Which of 11 crystals that contain strontium has an elastic constant C33 of 110 GPa, within 10 GPa? You calculate the elastic constant C33 for one candidate at a time with SevenNet-0 in SevenNet. The table below lists the volume per atom of each candidate, taken from earlier calculations.

```
candidate,volume per atom (Å³)
SrCaCr2O4 (I4/mmm),13.7
SrHf2PbO6 (P4/mmm),14.3
SrCa6Sn (P4/mmm),38.3
SrCa6Si (P4/mmm),36.5
SrCa6Ge (P4/mmm),37.1
Sr4Hf3O10 (I4/mmm),14.7
KSrNb2O6 (P4/mmm),13.5
SrHf2SnO6 (P4/mmm),14.2
Sr2GaAuO4 (P4/mmm),15.1
SrCaNb2O6 (P4/mmm),13.5
SrZrNi2Sb2 (R3m),23.3
```

The choice follows a trend from earlier results for crystals that contain strontium. Where the volume per atom is larger, the elastic constant C33 is mostly lower.

You start with SrCaNb2O6, which gives 336 GPa. That is too high, so the next candidate has a larger volume per atom: SrCa6Si, with 36.5 Å³. It gives 30 GPa. To raise the value, you take SrZrNi2Sb2, with a smaller volume per atom (23.3 Å³), and obtain 77 GPa. A straight line through the last two results puts the target at a volume per atom of about 14.0 Å³. Of the candidates left, SrHf2SnO6 comes nearest with 14.2 Å³, and it gives 324 GPa. The result lies above the target. You move to a larger volume per atom and pick Sr2GaAuO4 (15.1 Å³), which yields 114 GPa. That matches the target of 110 GPa, and the search ends after five runs.